This entry finds the strain along [1-100] under uniaxial stress at which the minimum direct gap of GaSe (P6_3/mmc) reaches 0.488 eV, within 0.010 eV. Calculations with rVV10 in the unnamed plane-wave code supply each value. Runs are possible at -1.5, -0.75, 0, +0.75 and +1.5 % only.

The first run, at 0 %, gives 0.370 eV.

The result lies below the target. A second run at −0.75 % shows the direction and gives 0.429 eV.

By a linear estimate from the last two runs, the target lies at about −1.50 %. At the nearest setting, −1.5 %, the result is 0.486 eV.

With this result inside the tolerance, the search concludes after three runs.